## Screening arsenic-doped crystals for a target maximum gap near the Fermi level

Target: a maximum gap near the Fermi level of 0.276 eV, within 0.060 eV, among 11 arsenic-doped crystals. Each candidate is calculated in turn using PBE in the unnamed code.

Earlier calculations give the following change in volume per atom for each candidate.

\begin{tabular}{lrrr}
\hline
candidate & crystal structure & defect & change in volume (\%) \\
\hline
Al2S3 & P6\_1 & As-doped, cell of 30 atoms & 1.50 \\
Pb3TeS2 & P-3m1 & As-doped, cell of 24 atoms & -2.45 \\
AlCuSeS & Cm & As-doped, −2.25\% biaxial strain in the (11-20) plane, cell of 36 atoms & -0.22 \\
HgTe & P3\_221 & As-doped, cell of 24 atoms & -3.81 \\
ZnAlInSe4 & I-4 & As-doped, cell of 35 atoms & -0.20 \\
NaLaSeO & R3m & As-doped, cell of 52 atoms & 0.21 \\
ZnCd2S3 & Imm2 & As-doped, cell of 30 atoms & 0.89 \\
SiO2 & P1 & As-doped, cell of 24 atoms & 2.32 \\
InTlP2S7 & C2 & As-doped, cell of 33 atoms & 1.19 \\
Ga5InP6 & Cm & As-doped, cell of 24 atoms & 1.02 \\
Cd2TeSe & R3m & As-doped, cell of 28 atoms & -0.40 \\
\hline
\end{tabular}

The choice is guided by earlier results for arsenic-doped crystals: where the change in volume per atom is larger, the maximum gap near the Fermi level is mostly larger too.

Candidate one is As-doped AlCuSeS: 0.382 eV.

As the value is above the target, As-doped Pb3TeS2 is chosen next for its smaller change in volume per atom of -2.45 %. It yields 0.303 eV.

That matches the target of 0.276 eV within the tolerance, so this is the crystal looked for, found after two runs.